At which pressure does the mean nearest-neighbour distance of MnZn3Te3Se (Amm2) reach 2.5279 Å, within 0.0030 Å? Calculations with PBEsol in GPAW 26.7.0 answer this. The available runs use 0, 1, 2 and 4 GPa, and nothing lies in between.

Starting at 4 GPa, we find 2.4880 Å.

The current result is too low. Since pressure usually brings the atoms closer together, the next run moves to 2 GPa, which gives 2.5129 Å.

A linear estimate gives about 0.8 GPa. Since 1 GPa is the nearest available setting, we run it and get 2.5269 Å.

With this value inside the tolerance, no further run is needed.